## Searching crystals that contain copper for a target longitudinal speed of sound

Among 10 crystals that contain copper, one with a longitudinal speed of sound of 2.68 km/s (tolerance 0.10 km/s) is wanted. Candidates are calculated singly with PET-MAD-S 1.6 in UPET. The volume per atom of each candidate is known from earlier calculations:

```
candidate          volume per atom (Å³)
Al4CuMo (I4/mmm)                  17.48
CuIr (WC type)                    13.19
Na2CuSbI6 (P4/m)                  36.57
MgCu7Se2S6 (P3m1)                 18.52
Al6CuRu2 (C2/m)                   13.78
CuAgPdSn (Pmn2_1)                 16.21
Ti3Cu (Pm-3n)                     15.36
InCuPdBi (P3m1)                   20.45
Al5Cu (P-3m1)                     15.17
NbCu (Cmcm)                       14.82
```

Among crystals that contain copper, a larger volume per atom has mostly gone with a lower longitudinal speed of sound in earlier results. The search uses this to pick candidates.

The first candidate is Al5Cu, with a longitudinal speed of sound of 5.89 km/s. That is too high, so a crystal with a larger volume per atom comes next: InCuPdBi, with a volume per atom of 20.45 Å³. It gives 3.35 km/s. Since the value is too high, we choose Na2CuSbI6, whose volume per atom is larger at 36.57 Å³. The result is 2.71 km/s. With this result, the sought crystal is found and the search is complete.